This search targets a uniaxial stress of -0.41 GPa, within 0.07 GPa, for ZrCu (CsCl type), varying the strain along [110] under uniaxial stress. All runs use PBEsol in GPAW. Runs can be performed at -1, -0.5, +0.5 and +1 %, and at no other setting.

At +1 %, the first run yields 0.63 GPa. It is known that more stretching needs more tensile stress. As the value was too high, the search moved to +0.5 %, and the result was 0.34 GPa. A linear estimate based on the last two runs points to about -0.79 %, and the nearest available setting, -1 %, yields -0.75 GPa. Linear estimation from the last two runs places the target near -0.53 %. The closest available setting, -0.5 %, gives -0.37 GPa. The run at -0.5 % gives -0.37 GPa, which meets the target of -0.41 GPa. The search took four runs.